Searching crystals of space group I-4m2 for a given maximum zone-centre phonon frequency without LO shift

For 12 crystals of space group I-4m2 I look for a maximum zone-centre phonon frequency without LO shift of 691 cm⁻¹, allowing 20 cm⁻¹. The maximum zone-centre phonon frequency without LO shift is calculated in VASP with PBE, one candidate after another. For every candidate I already have the mean atomic mass, as the following table shows.

| candidate | mean atomic mass (u) |
|---|---|
| MgCd2Se3 | 81.01 |
| LuNbSiGeO8 | 41.38 |
| Hg3Te2S | 148.17 |
| Si2Pb | 87.79 |
| Zn3TeS2 | 64.64 |
| YTaO4 | 55.64 |
| TiSnO4 | 38.43 |
| Y2AlInN4 | 46.96 |
| In3As2N | 84.72 |
| Li2LuInO4 | 45.96 |
| Si2Ge3Sn | 65.46 |
| Cd2PbSe2S | 103.67 |

For crystals of space group I-4m2, earlier results show that a lower maximum zone-centre phonon frequency without LO shift mostly comes with a higher mean atomic mass. This guides my choice among the candidates.

Beginning with Cd2PbSe2S, I get 229 cm⁻¹. Since the result lies below the target, I choose a candidate with a lower mean atomic mass. It is LuNbSiGeO8 (41.38 u), and the result is 1001 cm⁻¹. The linear estimate through the last two points is a mean atomic mass of 66.39 u. The nearest candidate still open is Si2Ge3Sn, with 65.46 u. The result is 372 cm⁻¹. A straight line through the last two results puts the target at a mean atomic mass of about 53.25 u. Of the candidates left, YTaO4 comes nearest with 55.64 u, and it gives 688 cm⁻¹. This crystal meets the target of 691 cm⁻¹, so the search ends here.